Which biaxial strain in the (001) plane puts the minimum direct gap of Ba3HfTi2O9 (Pmm2) at 2.93 eV, within 0.01 eV? Calculations with r2SCAN in VASP 6.6.1 settle it. Runs are only available at -0.8, 0, +0.8 and +1.6 %.

I started at +0.8 % and got 2.90 eV.

Too low. With one point the direction is unclear, so a second run at −0.8 % gives 3.01 eV.

The last two runs, joined by a straight line, put the target near +0.36 %. The closest available, 0 %, gives 2.95 eV.

There is no setting that hits 2.93 eV. It falls between the results of the adjacent settings 0 % and +0.8 %, both outside the tolerance. Closest: 0 %, with 2.95 eV. By linear interpolation the target corresponds to about +0.32 %.